### Biaxial strain in the (100) plane as a handle on the density of KLiSnN2 (P-4m2)

Which biaxial strain in the (100) plane gives KLiSnN2 (P-4m2) a density of 3.58 g/cm³, within 0.01 g/cm³? Calculations with PET-OMat-S in UPET 0.3.1 will tell us. Our options for the calculation are -1, -0.5, 0, +0.5 and +1 %. Any answer has to be one of these.

We start at +0.5 % and get 3.61 g/cm³. We are too high at this point. The physics helps here: stretching a crystal usually lowers its density. So we move to +1 %, and that gives 3.58 g/cm³. That is within the tolerance, so we stop.